# Searching crystals of space group P-42m for a target minimum direct gap

The aim is to find, among 11 crystals of space group P-42m, a crystal with a minimum direct gap of 0.95 eV, accepted within 0.07 eV. Each candidate is calculated separately with r2SCAN, using GPAW.

For each candidate, the volume per atom is already known from previous calculations and is listed below.

| candidate | volume per atom (Å³) |
|---|---|
| Ag2HgI4 | 38.82 |
| Cu2HgI4 | 34.04 |
| In4SbAsP2 | 28.48 |
| CaCdHg6S8 | 26.76 |
| Al4Bi2SbAs | 28.94 |
| Na2HgI4 | 43.70 |
| CaZn6CdS8 | 21.41 |
| ScAl2GaN4 | 11.71 |
| Al2GaInN4 | 11.91 |
| Zn4Te2SeS | 24.46 |
| AlGaIn2As4 | 25.49 |

For crystals of space group P-42m, earlier results indicate that the minimum direct gap is mostly smaller where the volume per atom is larger. The search uses this to decide which candidate to try. The first crystal to be calculated is In4SbAsP2, and the result is 0.20 eV. Since the value is too low, a candidate with a smaller volume per atom is chosen next. This is CaZn6CdS8, whose volume per atom is 21.41 Å³, and its result is 2.46 eV. By a straight line through the two latest results, the target lies near a volume per atom of 26.13 Å³. So next is CaCdHg6S8, at 26.76 Å³: 0.61 eV. The last two results, joined by a straight line, meet the target at a volume per atom of about 25.78 Å³. Of the remaining crystals, AlGaIn2As4 (25.49 Å³) is closest. It gives 0.76 eV. Because the value is too low, the search turns to Zn4Te2SeS, which has a smaller volume per atom (24.46 Å³). The calculation gives 1.49 eV. The search over five runs did not find the crystal it was looking for. Based on the guiding rule and the values obtained, its volume per atom should lie between 24.46 Å³ and 25.49 Å³. No untried candidate falls in this window. The value closest to the aim was 0.76 eV, for AlGaIn2As4.